# Tuning the in-plane stress of Hf2NiPtSi4 (Pm) by biaxial strain in the (001) plane

This section determines, by r2SCAN calculations in VASP 6.6.1, the biaxial strain in the (001) plane for which the in-plane stress of Hf2NiPtSi4 (Pm) is 1.470 GPa, within 0.300 GPa. No settings other than -1.5, -0.75, +0.75 and +1.5 % are accessible to calculation.

Starting at +1.5 %, the calculation gives 3.225 GPa.

At this stage the result was too high. It is known that more stretching needs more tensile stress. Accordingly, the search moved to −0.75 %, where the calculated value was −1.782 GPa.

A linear estimate from the last two runs places the target near +0.71 %. The closest available setting is +0.75 %, which gives 1.670 GPa.

The run at +0.75 % gives 1.670 GPa, which meets the target. In total, three runs were made.

A complete list of the runs, in the order in which they were made, is given in the table below.

\begin{tabular}{lr}
\hline
strain (\%) & in-plane stress (GPa) \\
\hline
1.5 & 3.225 \\
-0.75 & -1.782 \\
0.75 & 1.670 \\
\hline
\end{tabular}